**Control of volume per atom in IrWMoO9 (P4mm) by pressure**

At which pressure does the volume per atom of IrWMoO9 (P4mm) come to 13.168 Å³, within 0.030 Å³? Calculations with PET-OMAD-S, performed in UPET, are used to answer this. Calculations are available only at the following settings: 0, 3, 6 and 12 GPa.

At 12 GPa, the initial run gives 12.883 Å³. At this stage the result is too low. It is known that pressure lowers the volume per atom. The search therefore moves to 6 GPa, where the value is 13.183 Å³. This is within the tolerance of the target, and the search ends. An interpolation between the runs places the exact value of 13.168 Å³ at approximately 6.30 GPa.